For Si6C (R3m), I'm looking for the strain along [11-20] under uniaxial stress that gives a volume per atom of 17.409 Å³ ± 0.010 Å³, using PET-OMat-S in UPET. The settings we could run are -2.25, -1.5, -0.75 and 0 %. Nothing in between was computed.

The first calculation, at -0.75 %, gives 17.323 Å³. Stretching a crystal usually gives it more volume. Given that the value is too low, 0 % is the sensible next setting, and it gives 17.404 Å³. Good enough. The search ends here, after two runs in total.